For ZrZnO3 (R3c), the density depends on the share of Zr replaced by Hf. The aim is to find the setting that gives 8.548 g/cm³ within a tolerance of 0.100 g/cm³, and PBEsol calculations in VASP are used for this. Only a limited set of settings is available for the calculations, namely 0, 25, 50, 75 and 100 %.

At 25 %, the calculation yields 6.502 g/cm³.

A value below the target is obtained, and a second point is needed to see the trend. At 50 %, the result is 7.158 g/cm³.

As the previous step was correct in direction but short of the target, the next run is made at 75 %, giving 7.820 g/cm³.

The last step went in the right direction but not far enough, so the setting is moved further, to 100 %. This gives 8.491 g/cm³.

The result agrees with the target within the tolerance, so the search is stopped after four runs.

The table below lists the runs described above, in the order in which they were performed.

```
share replaced (%)  density (g/cm³)
25                            6.502
50                            7.158
75                            7.820
100                           8.491
```